## Finding the share of Sn replaced by Ti that gives GeSn3O8 (C2/m) the wanted lattice parameter c

The aim here is to find the share of Sn replaced by Ti at which GeSn3O8 (C2/m) has a lattice parameter c of 4.58 Å, within 0.01 Å. The calculations use rigid-ion Morse in LAMMPS 22 Jul 2025. Keep in mind that results exist only at 0, 33.3, 66.7 and 100 %.

Starting at 100 %, we get 4.54 Å. At the end of the range, the first run gave a value that is too low. That leaves settings on one side only. Next is 66.7 %, which gives 4.58 Å. This lands within the tolerance around the target of 4.58 Å, so no further runs are needed.